Biaxial strain in its plane as a control on the ionisation energy of Bi2Sb2Te3Se3 (single layer)

We ask at which biaxial strain in its plane the ionisation energy of Bi2Sb2Te3Se3 (single layer) reaches 5.453 eV, within 0.010 eV, and answer this with PBEsol calculations in VASP. All calculations start from crystal structures that were first relaxed with PBE. Calculations are available only at the following settings: -1.6, -0.8, 0, +0.8 and +1.6 %.

The first run, at 0 %, gives 5.366 eV. That falls short of the target. To learn which way the value moves, a second run is made at +0.8 %, yielding 5.405 eV. A straight line through the last two runs reaches the target at about +1.78 %. The nearest available setting is +1.6 %, which gives 5.447 eV. This meets the target of 5.453 eV within the tolerance, which concludes the search after three runs.